Screening crystals of three elements for a target c-axis Drude plasma energy

Here is how I searched 11 crystals of three elements for a c-axis Drude plasma energy of 5.9 eV, within 0.2 eV. The runs used PBEsol in GPAW 26.7.0, one candidate at a time. Earlier calculations give the Fermi velocity for each candidate:

| candidate | structure | mean Fermi velocity (×10⁵ m/s) |
|---|---|---|
| PtRhRu2 | P4mm | 4.86 |
| TiVSi2 | P4/mmm | 2.79 |
| AlCo2Mo | P4/mmm | 3.79 |
| AlCuPt | P3m1 | 6.96 |
| CoNiGe2 | P4/mmm | 3.79 |
| BaCdPt | P-6m2 | 5.54 |
| Nb2RuMo | P4/mmm | 4.01 |
| AlCu2Ag | P-3m1 | 8.03 |
| InNiCu2 | P4/mmm | 6.00 |
| ZrMoGe2 | R-3m | 3.10 |
| NiCu2Pt | P4/mmm | 2.65 |

Earlier results for crystals of three elements show that those with a higher Fermi velocity mostly have a higher c-axis Drude plasma energy. I used that to pick the next candidate.

First up was PtRhRu2. The result was 6.9 eV. The result was above the target. So I went to a lower Fermi velocity and chose CoNiGe2 (3.79 ×10⁵ m/s). That gave 5.7 eV. This one fits, so I stopped here.